Step by step: choosing the biaxial strain in the (001) plane for a wanted density in Ag3SnP7 (P2_1/m)

In this example we wanted to know at which biaxial strain in the (001) plane the density of Ag3SnP7 (P2_1/m) reached 4.85 g/cm³, within 0.01 g/cm³. We answered this with PET-MAD-S 1.6 calculations in UPET. We restricted ourselves to 0, +1, +2 and +3 %, because no calculations could be carried out at any other setting.

We began with a run at +2 %, which gave 4.78 g/cm³. At this point the value was too low. We knew that stretching a crystal usually lowers its density, so we chose 0 % as the next setting, on the side that this pointed to. It gave 4.93 g/cm³. From the last two points, a straight line gave about +1.1 % for the target. The nearest available setting was +1 %. It gave 4.85 g/cm³. This was within the tolerance, so the search stopped here.